Search among crystals that contain selenium for a target density

Goal: among 16 crystals that contain selenium, a crystal with a density of 5.87 g/cm³ (within 0.20 g/cm³). Each candidate was run singly with r2SCAN+D3(BJ) in the unnamed code. Known beforehand, the mean atomic mass of each candidate is listed below.

<table>
<tr><th>candidate</th><th>mean atomic mass (u)</th></tr>
<tr><td>Cd3Te2Se (P3m1)</td><td>111.9</td></tr>
<tr><td>H8SeC13 (P2/c)</td><td>11.1</td></tr>
<tr><td>ScInSe3 (P3m1)</td><td>79.3</td></tr>
<tr><td>GaSe (R3m)</td><td>74.3</td></tr>
<tr><td>BiSb3Te2Se4 (Cm)</td><td>114.5</td></tr>
<tr><td>Zr2HfSe6 (R-3)</td><td>92.8</td></tr>
<tr><td>ZnCd3TeSe3 (R3m)</td><td>95.9</td></tr>
<tr><td>MoSe2 (P6_3/mmc)</td><td>84.6</td></tr>
<tr><td>Ga4Se3S (P3m1)</td><td>68.5</td></tr>
<tr><td>ZnHg4Te4Se (R3m)</td><td>145.7</td></tr>
<tr><td>LiIn2BiSeS (Imm2)</td><td>92.8</td></tr>
<tr><td>TiSe2 (R3m)</td><td>68.6</td></tr>
<tr><td>Ga2In2Se3S (P3m1)</td><td>79.8</td></tr>
<tr><td>H4SeC9N2 (C2/m)</td><td>13.7</td></tr>
<tr><td>HfSnSeS3 (C2/m)</td><td>78.7</td></tr>
<tr><td>HfSe2 (R-3m)</td><td>112.1</td></tr>
</table>

Among crystals that contain selenium, a higher mean atomic mass had mostly gone with a higher density in earlier results. The search was steered by this.

Run 1 was on ZnHg4Te4Se. The density came to 7.50 g/cm³. Result too high. Moved to a lower mean atomic mass with Cd3Te2Se (111.9 u): 5.73 g/cm³. The value fell within the tolerance, so the search ended with this crystal.